**Co2Cu (I4/mcm): lattice parameter a against pressure**

Runs in VASP 6.6.1 with PBE are used to find the pressure at which the lattice parameter a of Co2Cu (I4/mcm) comes to 5.54 Å, to within 0.01 Å. No setting other than 0, 3, 6, 9 and 12 GPa can be run.

Starting at 0 GPa, the value comes out at 5.60 Å.

6 GPa is tried next because the value so far is too high and pressure usually shortens the lattice parameters. The result is 5.53 Å.

That meets the target of 5.54 Å within the tolerance, so no further runs are needed.

Exactly 5.54 Å would lie at roughly 5.14 GPa, by interpolation between runs.